It was to be determined at which biaxial strain in the (110) plane the product of resistivity and mean free path of OsO2 (rutile) comes to 15.1 ×10⁻¹⁶ Ω m² within 0.2 ×10⁻¹⁶ Ω m². Calculations were performed with the unnamed code at the r2SCAN level. Only the settings -4.5, -3, -1.5 and 0 % can be used for the runs.

The starting point was −1.5 %, for which 16.1 ×10⁻¹⁶ Ω m² was found.

The first value lies above the target. To establish which way to proceed, a second run was carried out at −3 %. The result was 15.0 ×10⁻¹⁶ Ω m².

This lies within the tolerance, and the search is ended.